The question here is which of 12 crystals that contain antimony reaches a density of 10.2 g/cm³, within 0.3 g/cm³. Candidates are calculated one after the other with PET-MAD-S 1.6, using UPET 0.3.1.

Each candidate's mean atomic mass was available from the start and is listed below.

| candidate | structure | mean atomic mass (u) |
|---|---|---|
| K2Al2Sb2O7 | P-3m1 | 37.5 |
| B4Sb3As | P-4m2 | 60.4 |
| Al2SbAsP2 | P3m1 | 52.1 |
| AlIn3SbAs3 | P3m1 | 89.7 |
| Al12SbAsP10 | Amm2 | 34.6 |
| Nb12Bi3Sb | Fm-3 | 116.5 |
| Ga4Sb3As | P-4m2 | 89.9 |
| AlIn2SbP2 | Imm2 | 73.4 |
| Ta3Sb | Pm-3n | 166.2 |
| Ga5Sb3P2 | Imm2 | 77.6 |
| Li2SbPO6 | R-3 | 26.3 |
| Al6SbAs5 | P3m1 | 54.9 |

Among crystals that contain antimony, earlier results suggest that a higher mean atomic mass mostly goes with a higher density. The search uses this to choose the next candidate.

The search starts with Li2SbPO6, whose density turns out to be 5.0 g/cm³. To bring the result up, the search picks a crystal with a higher mean atomic mass: AlIn3SbAs3 (89.7 u). It gives 5.2 g/cm³. That is below the target. The next candidate therefore has a higher mean atomic mass: Ta3Sb, at 166.2 u, which gives 15.1 g/cm³. By a linear estimate from the last two results, the target corresponds to a mean atomic mass near 128.3 u. The closest remaining candidate is Nb12Bi3Sb (116.5 u), which yields 10.2 g/cm³. This is the crystal that was looked for, found after four runs.